# Search over biaxial strain in the plane normal to [001] for a given pressure of CdCu2GeSe4 (I-42m)

The question is at which biaxial strain in the plane normal to [001] the pressure of CdCu2GeSe4 (I-42m) comes to 1.1 GPa, within 0.1 GPa. The runs use PBEsol in the unnamed code. The available settings are -3, -2.25, -1.5 and -0.75 %. No other setting can be run.

Start at -3 %. The run gives 1.5 GPa. Result so far: too high. From physics, stretching a crystal lowers the pressure in it. The search therefore continues with -1.5 %, which gives 0.7 GPa. A straight line through the last two runs reaches the target at about -2.25 %. The nearest available setting is -2.25 %. It gives 1.1 GPa. The target 1.1 GPa is met within the tolerance. The search ends here.

The table lists all runs in the order in which they were made.

\begin{tabular}{lr}
\hline
strain (\%) & pressure (GPa) \\
\hline
-3 & 1.5 \\
-1.5 & 0.7 \\
-2.25 & 1.1 \\
\hline
\end{tabular}